The question for Ti2AlN (P6_3/mmc) is this: at which pressure does its density come to 4.77 g/cm³, within 0.02 g/cm³? Calculations with PBEsol in VASP will tell us. We should keep in mind that runs are possible only at 0, 5, 10 and 15 GPa.

The search opens with a run at 0 GPa, which gives 4.40 g/cm³.

We know that pressure raises the density. With the current value too low, this points us toward 10 GPa, and the run there gives 4.65 g/cm³.

Fitting a straight line to the last two points, we expect the target at about 14.8 GPa, so the next run is at 15 GPa, the nearest available setting. It yields 4.76 g/cm³.

This meets the target of 4.77 g/cm³ within the tolerance, which brings the search to an end.